For LiPd (CsCl type), the biaxial strain in the (001) plane is varied until the maximum zone-centre phonon frequency without LO shift equals 396.2 cm⁻¹ within 0.4 cm⁻¹. Each run uses PBEsol in GPAW. The settings at which a run can be performed are -1, 0, +1 and +2 %, and no intermediate values are available.

A first calculation at +2 % gives 393.4 cm⁻¹. The first run used the outermost setting and gave a value that is too low. Only settings on one side remain, so the next run uses 0 %. It gives 397.1 cm⁻¹. The results at 0 % and +2 % bracket the target. The next run, at +1 %, gives 396.0 cm⁻¹. The value is within the tolerance. The search ends.

All runs are collected in the following table in chronological order.

```json
[
  {"strain (%)": 2, "max. phonon at Γ, no LO shift (cm⁻¹)": 393.4},
  {"strain (%)": 0, "max. phonon at Γ, no LO shift (cm⁻¹)": 397.1},
  {"strain (%)": 1, "max. phonon at Γ, no LO shift (cm⁻¹)": 396.0}
]
```